Finding the biaxial strain in its plane that gives ZrHf2Se4S2 (single layer) the wanted film height

I wanted to find the biaxial strain in its plane at which ZrHf2Se4S2 (single layer) had a film height of 3.199 Å, to within 0.007 Å, and ran PBE calculations in the unnamed plane-wave code to find it. The set of settings open to calculation was -2, -1, 0, +1 and +2 %, and nothing else.

The first run, at 0 %, gave 3.240 Å. Too high, and one point was not enough to know the direction. A second run at -1 % gave 3.277 Å. From a linear estimate based on the last two runs, the target lay at about +1.1 %. I used +1 %, the nearest setting available, and got 3.203 Å. With that run inside the tolerance, the search was complete after three runs.